Adjusting the strain along [100] under uniaxial stress until Ti2InCN2 (Cm) has the wanted mean nearest-neighbour distance

I search for the strain along [100] under uniaxial stress that gives Ti2InCN2 (Cm) a mean nearest-neighbour distance of 2.151 Å, within 0.001 Å. The runs use PET-OMat-S in UPET 0.3.1. The available runs cover -1, 0, +1 and +2 %, with nothing in between.

I start at 0 % and get 2.139 Å. So far the value comes out too low. I choose +1 % next because stretching a crystal usually moves its atoms apart, and it gives 2.147 Å.

That is the right direction, but not yet far enough. At +2 %, further on, I get 2.153 Å. Although 2.151 Å falls between the results for the neighbouring settings +1 % and +2 %, neither of them comes within the tolerance, so the search ends without a match. Of the two, +2 % comes closest with 2.153 Å, and interpolating linearly between them puts the target near +1.7 %.